The question addressed is at which share of Os replaced by Ru the Young's modulus of Al2Os (I4/mmm) comes to 275.5 GPa, within 0.8 GPa. It is answered with PET-OMAD-S calculations in UPET 0.3.1. Calculations can be carried out at 0, 25, 50, 75 and 100 % and at no other settings.

The initial calculation is performed at 75 % and yields 273.7 GPa. The value falls short of the target. Since the direction is not known from a single run, a second run is made at 25 %, giving 285.2 GPa. A run at 50 % follows, as the target lies between the results at 25 % and 75 %. The value obtained is 275.6 GPa. With this, 275.5 GPa is reached within the tolerance, and no further setting is tried.